We are looking for a crystal among 15 films that contain arsenic whose surface energy is 0.63 J/m² to within 0.02 J/m². The surface energy is calculated for one candidate after another, using PET-OMat-S+D3(BJ) in UPET.

Earlier calculations already give the mean nearest-neighbour distance of each candidate, as listed in the following table.

| candidate | crystal structure | film | mean nearest-neighbour distance (Å) |
|---|---|---|---|
| GaIn4AsP4(010) | Cm | 4.1 Å | 2.4520 |
| Al2GaAs3(010) | Imm2 | 12.1 Å | 2.4441 |
| Al3SbAs2(11-20) | P3m1 | 4.1 Å | 2.4545 |
| K5Sr2As3(100) | I4/mmm | 10.8 Å | 3.2435 |
| AlIn2AsP2(100) | Imm2 | 6.2 Å | 2.4386 |
| In3As2P(11-20) | P3m1 | 4.3 Å | 2.5693 |
| Al2SbAs(11-20) | R3m | 8.5 Å | 2.5017 |
| Al6SbAs5(10-10) | P31m | 6.1 Å | 2.4536 |
| InAs(001) | Pa-3 | 11.1 Å | 2.6181 |
| In2SbAs(11-20) | P3m1 | 4.4 Å | 2.6716 |
| AlInAsP(11-20) | R3m | 10.1 Å | 2.4359 |
| AlGa4As3P2(11-20) | R3m | 5.9 Å | 2.3908 |
| CeRhAs(010) | Pnma | 4.3 Å | 2.4862 |
| Ga6Sb2AsP3(100) | C2 | 12.3 Å | 2.4185 |
| Ga3As2P(010) | Imm2 | 18.0 Å | 2.3930 |

Our choice was guided by earlier results for films that contain arsenic, which show that those with a larger mean nearest-neighbour distance mostly have a lower surface energy. We begin the search with AlGa4As3P2(11-20) and obtain a surface energy of 0.93 J/m². We need to bring the value down, so the next crystal should have a larger mean nearest-neighbour distance. We pick In2SbAs(11-20) (2.6716 Å) and get 0.48 J/m². A linear estimate from the last two results points to a mean nearest-neighbour distance of roughly 2.5780 Å. Among the crystals not yet calculated, In3As2P(11-20) is nearest at 2.5693 Å, and we obtain 0.59 J/m². From a linear estimate based on the last two results, a mean nearest-neighbour distance of about 2.5321 Å should reach the target. The best match left is Al2SbAs(11-20), at 2.5017 Å, which gives 0.77 J/m². In all, four runs were made. Read together with the rule behind the search, their results put the mean nearest-neighbour distance of the wanted crystal between 2.5017 Å and 2.5693 Å. No remaining candidate has a mean nearest-neighbour distance in that range, so the search ends without a result. The closest was In3As2P(11-20), at 0.59 J/m².